Which of 11 films that contain silicon has an ionisation energy of 4.6 eV, within 0.2 eV? We calculated the ionisation energy one candidate at a time with HSE06 in VASP. Before the calculations, the structures were relaxed with a different method, r2SCAN. The band gap of every candidate is available from earlier calculations and is collected here.

| candidate | crystal structure | film | band gap (eV) |
|---|---|---|---|
| Mg2Si(110) | antifluorite | 4.5 Å | 1.1 |
| CuSiAsS(11-20) | R3m | 9.4 Å | 1.0 |
| HfSiO4(100) | P-42_1m | 6.7 Å | 5.1 |
| ZnSiO3(11-20) | R3m | 7.8 Å | 4.6 |
| ThSiO4(110) | I4_1/amd | 10.1 Å | 5.8 |
| Si2Ge3Sn(100) | Pmn2_1 | 8.1 Å, H-capped | 1.8 |
| SnSiO4(110) | C222_1 | 15.4 Å | 4.4 |
| Cu2SiSe3(010) | Cc | 11.6 Å | 1.1 |
| TiSiC2(11-20) | P3m1 | 9.7 Å | 1.7 |
| CdSiSbN(11-20) | P3m1 | 3.9 Å | 2.4 |
| Ba2Si(111) | antifluorite | 13.9 Å | 0.5 |

Among films that contain silicon, a larger band gap has mostly gone with a higher ionisation energy in earlier results, and this guides which candidate to try.

The search began with SnSiO4(110), with a result of 9.6 eV.

Too high, so a smaller band gap was needed next. Ba2Si(111), with a band gap of 0.5 eV, yields 2.2 eV.

A linear estimate from the last two results points to a band gap of about 1.8 eV. Among those left, Si2Ge3Sn(100) (1.8 eV) is closest, with a result of 4.9 eV.

The last two results, taken on a straight line, call for a band gap near 1.7 eV, and the best match remaining, TiSiC2(11-20) with 1.7 eV, gives 4.6 eV.

This lies within the tolerance around the target of 4.6 eV, so this crystal is the one sought, found after four runs.